Using PBE0 in VASP 6.6.1, we calculated the band gap for one candidate at a time in order to find which of 17 crystals that contain selenium reaches 2.281 eV within 0.090 eV. The crystal structures used in these calculations had previously been relaxed with PBEsol.

The candidates and their known mean atomic masses are listed in the table below.

```
candidate       structure  mean atomic mass (u)
ZnCdSe2             P-4m2                    84
Zn3Cd2Se2S3           R3m                    68
Cd2PbSeS2            P3m1                    96
VCu3Se4             P-43m                    70
Mg2Zn2TeSe3           R3m                    68
Li2AlGaTe2Se2          P1                    65
Zn6Te3Se2S           P3m1                    80
AgBiSe2              R-3m                   119
Ca3GeSe4            Pm-3m                    64
MgZn2TeSe2           P3m1                    73
Mg5Te3Se2           I-4m2                    66
ZrHfSi2Se8          I-4m2                    80
Ba3GeSe4            Pm-3m                   100
Pb5TeSe2S2           Amm2                   139
Na2MgSeS       I2_12_12_1                    36
Sc2Cu2SeS3             C2                    49
GaIn2Cu3Se6         P-4m2                    80
```

In previous work on crystals that contain selenium, crystals with a higher mean atomic mass were found for the most part to have a smaller band gap. This observation informed the order in which candidates were examined.

Mg5Te3Se2 was calculated first, with a band gap of 3.568 eV.

To lower the value, a candidate with a higher mean atomic mass was selected. AgBiSe2, with 119 u, gave 2.217 eV.

This crystal thus satisfies the target of 2.281 eV and concludes the search.